At which biaxial strain in the (001) plane does the volume per atom of Sr2ZrSnO6 (P4/m) reach 13.9 Å³, within 0.1 Å³? PBEsol calculations in VASP 6.6.1 are used to find out. Runs are available only at -1, 0, +1 and +2 %.

The search starts at 0 %, where the value is 13.6 Å³. The last result is too low. Given that stretching a crystal usually gives it more volume, the search continues with +1 %. The result there is 13.7 Å³. The step helped but did not suffice. At +2 %, further along, the result is 13.9 Å³. This meets the target of 13.9 Å³ within the allowed deviation. No further runs are needed.